# Steering the density of Re (hcp) with the pressure

At what pressure does the density of Re (hcp) reach 21.109 g/cm³, within 0.020 g/cm³? Calculations with PBE in Quantum ESPRESSO answer the question. The calculations could be run only at 0, 2, 4, 6 and 8 GPa.

At 0 GPa, the first calculation yields 20.683 g/cm³. A known effect guides the next step: pressure raises the density. The value so far is too low. So the search moves to 4 GPa. That run gives 20.905 g/cm³. The last two runs define a straight line. It hits the target at roughly 7.7 GPa. At 8 GPa, the nearest setting, the value is 21.119 g/cm³. That is within the tolerance, so the search ends here.

The table that follows sums up the runs, from first to last.

```
pressure (GPa)  density (g/cm³)
0                        20.683
4                        20.905
8                        21.119
```